Candidate by candidate, LAK calculations in VASP test 10 crystals that contain ruthenium for a density of states near the Fermi level within 0.030 states/eV per atom of 0.573 states/eV per atom. The atomic positions and cell shapes are relaxed beforehand with r2SCAN. The mean atomic mass of every candidate is already known, as the table below lists.

```
candidate,mean atomic mass (u)
HfNiRu2Si4 (Pm),68.96
TaNbCo5Ru (Pmm2),83.70
BaCuRuAs2 (I-4m2),90.36
Sr2HfRuO6 (I4/m),55.08
AlRuBi2O6 (P4/mmm),64.20
RhRu3 (Pmm2),101.53
Ti3Ru4 (I4/mmm),78.27
NbRu6Mo (P4/mmm),99.41
Co2RuSi6 (P-3m1),43.05
RuWCN (P6_3mc),77.73
```

Among crystals that contain ruthenium, a higher mean atomic mass mostly goes with a higher density of states near the Fermi level, according to earlier results. The search uses this to pick its next candidate.

The first candidate is Ti3Ru4, and its density of states near the Fermi level comes out at 0.967 states/eV per atom. To bring the value down, we try Sr2HfRuO6, with a mean atomic mass of 55.08 u, which is lower. It returns 0.295 states/eV per atom. On a straight line, the target sits at a mean atomic mass around 64.67 u. We pick AlRuBi2O6, whose mean atomic mass of 64.20 u comes closest, and obtain 0.277 states/eV per atom. AlRuBi2O6 goes the wrong way, which shows that the mean atomic mass alone does not decide the outcome. We carry on. Since the value lies below the target, we choose RuWCN for its higher mean atomic mass, 77.73 u. Its result is 0.571 states/eV per atom. The result meets the target of 0.573 states/eV per atom, so this crystal is the answer.